The task is to find, among 14 films that contain silicon, one with a work function of 4.95 eV, within 0.05 eV. Candidates are calculated one by one with r2SCAN in the unnamed plane-wave code. We start from earlier calculations of the mean nearest-neighbour distance. The table gives it for every candidate.

\begin{tabular}{lrrr}
\hline
candidate & crystal structure & film & mean nearest-neighbour distance (Å) \\
\hline
Nb3Si3GeAs2(100) & – & 10 Å, Ge at the surface & 2.5743 \\
CoIrSiGe(100) & P2\_1 & 18.4 Å & 2.3158 \\
SrPt2Si(11-20) & P6\_222 & 10.3 Å & 2.4985 \\
NiPdSi2(010) & Pmn2\_1 & 10.7 Å & 2.3315 \\
Co2PtSi6(001) & Immm & 5.8 Å & 2.2725 \\
YNbBe2Si2(11-20) & P-3m1 & 5.6 Å & 2.4024 \\
AlFe4Si2(001) & – & 10 Å, Si at the surface & 2.4328 \\
NiRuSi2(100) & Pmn2\_1 & 9.0 Å & 2.3012 \\
NiSi(100) & Pmmn & 13.3 Å & 2.2999 \\
TiNbSi4(110) & F222 & 8.3 Å & 2.5103 \\
FeSi(110) & CsCl type & 17.4 Å & 2.3261 \\
NbSiAs(100) & P4/nmm & 7.0 Å & 2.5650 \\
BaSi2(001) & P4\_332 & 8.3 Å & 2.6624 \\
Si13Ge2C5(11-20) & – & 8 Å, Ge at the surface & 1.9995 \\
\hline
\end{tabular}

Earlier results for films that contain silicon show that a larger mean nearest-neighbour distance mostly goes with a smaller work function. This guides the choice among these candidates.

First comes BaSi2(001). The calculated work function is 3.17 eV.

Too low. Next comes Co2PtSi6(001), whose mean nearest-neighbour distance is smaller at 2.2725 Å. Its result is 4.94 eV.

This is within the tolerance. The search is complete.